Finding the biaxial strain in its plane that gives MoSe2 (single layer) a chosen minimum direct gap

Which biaxial strain in its plane gives MoSe2 (single layer) a minimum direct gap of 2.04 eV within 0.02 eV? Runs with GLLB-SC in GPAW 26.7.0 answer this. Crystal structures relaxed with PBEsol before these calculations. Runs are possible only at 0, +1, +2 and +3 %.

First run at 0 % gives 2.17 eV.
The first run used the extreme setting, and its value was too high, so only settings on one side remain. Next is +2 %, giving 1.89 eV.
A straight line through the last two runs reaches the target at about +0.9 %. The nearest available setting, +1 %, gives 2.03 eV.
The search is complete after three runs, as this result lies within tolerance.